### Finding the uniaxial strain along z that gives Na2S (antifluorite) a target band gap

The question is which uniaxial strain along z brings the band gap of Na2S (antifluorite) to 2.43 eV within 0.01 eV. I calculate this with PBE in the unnamed code. I can give results for -2, -1.5, -0.5, 0, +0.5, +1, +1.5, +2, +2.5 and +3 % only, since these are the settings at which runs are possible.

Starting at 0 %, I get 2.45 eV. As the value is too high and one run leaves the direction open, my second run is at +0.5 %, with 2.43 eV. With this, the search is done. The result is within the tolerance, and it took two runs.